In this protocol the electron affinity of 13 films with (100) faces is calculated one crystal after the other with PBEsol in GPAW 26.7.0 until one of them reaches 3.3 eV within 0.1 eV.

The starting point is the band gap of the candidates, taken from earlier calculations and given in the following table.

```
candidate       crystal structure                    film  band gap (eV)
Y2Sc3N5(100)                    –  10 Å, Y at the surface          0.296
SrHf2PbO6(100)              I-42m                   5.7 Å          3.721
CsCuO(100)                   Cmcm                  11.8 Å          0.848
GaIn2Sb3(100)                Imm2                   9.0 Å          0.658
AlInP2(100)                 P-4m2                  10.0 Å          0.821
SrZnAsF(100)                    –  8 Å, As at the surface          1.070
SiGe(100)                    Imm2         5.9 Å, H-capped          1.397
SnO2(100)                       –  11 Å, O at the surface          0.813
MgSiO3(100)                  C2/m                  18.5 Å          4.494
In2CuAgS4(100)                I-4                  14.0 Å          0.826
BaZnSO(100)                  Cmcm                   3.9 Å          2.632
In3As2P(100)                I-4m2                   6.4 Å          0.357
ZrO2(100)                P4_2/nmc                   9.0 Å          3.030
```

For films with (100) faces, earlier results indicate that a larger band gap mostly comes with a smaller electron affinity, so the next candidate is picked accordingly.

The search starts with ZrO2(100), whose electron affinity is calculated to be 2.1 eV. To raise the value toward the target, a crystal with a smaller band gap is chosen next: SiGe(100), at 1.397 eV, which gives 3.3 eV. Since the value falls inside the tolerance, the search ends here with this crystal as the one sought.